Search among crystals that contain aluminium for a target Young's modulus

We look for a crystal among 11 crystals that contain aluminium with a Young's modulus of 190 GPa, to within 8 GPa. Each run covers one candidate, with PET-OMat-S in UPET.

The mean nearest-neighbour distance of each candidate is known from earlier calculations:

\begin{tabular}{lrr}
\hline
candidate & structure & mean nearest-neighbour distance (Å) \\
\hline
Al2In7Ni6 & R3 & 2.5526 \\
Al2RuBiO6 & R3 & 1.9529 \\
ScAl2B5N8 & Cm & 1.6613 \\
Hf2AlN & P6\_3/mmc & 2.4215 \\
Al2Ru3W3Si & P-6 & 2.4757 \\
Li2AlGa2Sn & Cm & 2.6762 \\
Al3Ga3CoNiPt2 & Pm & 2.4811 \\
Al10CoMo & R-3 & 2.6918 \\
AlNiRhRu & F-43m & 2.5723 \\
BaSrAl2Pt2 & Pmm2 & 2.8168 \\
Al5CoNi2PtRu & Amm2 & 2.5147 \\
\hline
\end{tabular}

For crystals that contain aluminium, earlier results link a larger mean nearest-neighbour distance mostly to a lower Young's modulus. The next candidate is chosen accordingly.

1. We start with ScAl2B5N8. Its Young's modulus comes out as 298 GPa.
2. Above target. The next candidate, Al2RuBiO6, has a larger mean nearest-neighbour distance of 1.9529 Å and gives 196 GPa.

Al2RuBiO6 gives 196 GPa, which meets the target of 190 GPa. Total: two runs.